# Search over strain along [0001] under uniaxial stress for a target minimum direct gap of BaTiO3 (R3m)

Calculations with revPBE in Elk are used to find the strain along [0001] under uniaxial stress at which the minimum direct gap of BaTiO3 (R3m) comes to 2.636 eV, within 0.020 eV. The crystal structures had been relaxed with PBEsol before these calculations were made. Runs are possible at -1.6, -0.8, 0, +0.8 and +1.6 % and at no other settings.

A first run was made at 0 %, giving 2.720 eV.

This value is too high, and from a single run the direction of the correction cannot be told, so a second run was made at -0.8 %. It gave 2.645 eV. The tolerance is met, so the search is ended here.